At which thickness of a film with (001) faces does the surface energy of SrCaSi (Pnma) come to 0.537 J/m², within 0.008 J/m²? This is answered by PBEsol calculations carried out in VASP. Results can be obtained at 4.5, 9, 13.5 and 18 Å and at no intermediate or additional settings.

A first run is made at 18 Å, giving 0.707 J/m². With the end of the range already tried and found too high, the remaining settings all lay on one side. Of these, 13.5 Å was chosen next. It gave 0.705 J/m². Not far enough yet. The next run is made further on, at 9 Å, and gives 0.693 J/m². Since the target has not yet been reached in this direction, 4.5 Å is taken next, with the result 0.543 J/m². This is within the tolerance, and the search ends.